This search asks which biaxial strain in the (001) plane gives CrRh3 (Cu3Au type) an in-plane stress of 9.0 GPa, to within 1.0 GPa. Each step is a PBEsol calculation in GPAW 26.7.0. Only the settings -2, -1, +1 and +2 % are available for calculation.

We start at -2 % and obtain -10.6 GPa.

So far the result is too low, and physics points the way: more stretching needs more tensile stress. The search therefore tries -1 % and obtains -5.0 GPa.

We continue in the same direction to +1 % and obtain 4.4 GPa.

Fitting a straight line to the last two runs, we expect the target at about +2.0 %. The run at +2 %, the nearest setting, returns 8.4 GPa.

That meets the target of 9.0 GPa within the tolerance, so no further runs are needed.

The table below lists every run described above, in the order we carried them out.

| strain (%) | in-plane stress (GPa) |
|---|---|
| -2 | -10.6 |
| -1 | -5.0 |
| 1 | 4.4 |
| 2 | 8.4 |